Finding the biaxial strain in the (0001) plane that gives ZnGeO3 (R3c) the wanted mean nearest-neighbour distance

The task is to find the biaxial strain in the (0001) plane at which the mean nearest-neighbour distance of ZnGeO3 (R3c) reaches 1.9060 Å, within 0.0020 Å. We answer this with rigid-ion Morse calculations in LAMMPS 22 Jul 2025. The available settings are -2, -1, 0, +1 and +2 %. Nothing in between can be computed.

The first setting is -2 %, which gives 1.8712 Å.

The result so far is too low. Since stretching a crystal usually moves its atoms apart, the next run uses 0 %, which gives 1.8878 Å.

Fitting a straight line to the last two points gives about +2.2 %. The closest setting we can use is +2 %, with a result of 1.9058 Å.

We stop at +2 %, where the value of 1.9058 Å meets the target. In total we made three runs.